Choosing the share of Li replaced by Na that gives LiH2ClO (Cmcm) a target lattice parameter c

The task: find the share of Li replaced by Na at which LiH2ClO (Cmcm) has a lattice parameter c of 7.713 Å, give or take 0.010 Å. Each trial is a SevenNet-0 calculation run in SevenNet. Keep in mind that results can be obtained for 0, 25, 50, 75 and 100 % only, so those are the settings we can check.

Our first try is at 0 %, and it comes out at 7.679 Å. We began at one end of the range and got a value below the target. The search can only continue in one direction now. Trying 50 % gives 8.204 Å. Now the target is bracketed by 0 % and 50 %. We pick 25 %, between the two, and get 7.715 Å. We are within the tolerance now, and the search stops. To hit 7.713 Å exactly, interpolation between the runs suggests a setting of about 23.6 %.